## Screening crystals of space group C2/m for a target formation energy

Sequential PBE calculations in VASP are used to identify, among 12 crystals of space group C2/m, a crystal with a formation energy of −1.8797 eV/atom within 0.0600 eV/atom. Previously calculated mean nearest-neighbour distances for all candidates are as follows.

| candidate | mean nearest-neighbour distance (Å) |
|---|---|
| Ca6GaAu | 3.121 |
| NaAg4Br5 | 2.912 |
| Mg5CdO6 | 2.107 |
| Cr2CuS4 | 2.318 |
| ZrPt2SnS8 | 2.446 |
| Sc5AlN6 | 2.202 |
| Ca4SeCI2 | 2.780 |
| Ta2Cu2O7 | 1.864 |
| NaLi3C2O6 | 1.557 |
| LaTiFe4Si4 | 2.376 |
| Ga6SbPS4 | 2.548 |
| ZrMo2N3 | 2.163 |

Earlier results for crystals of space group C2/m show that a larger mean nearest-neighbour distance mostly accompanies a higher formation energy. This trend guides the choice of candidates.

The first candidate, ZrMo2N3, gives a formation energy of −0.6804 eV/atom.

This is above the target, so the next candidate has a smaller mean nearest-neighbour distance: Ta2Cu2O7, with a mean nearest-neighbour distance of 1.864 Å. It gives −1.8933 eV/atom.

As this result lies within tolerance of the target value, this crystal is the one sought.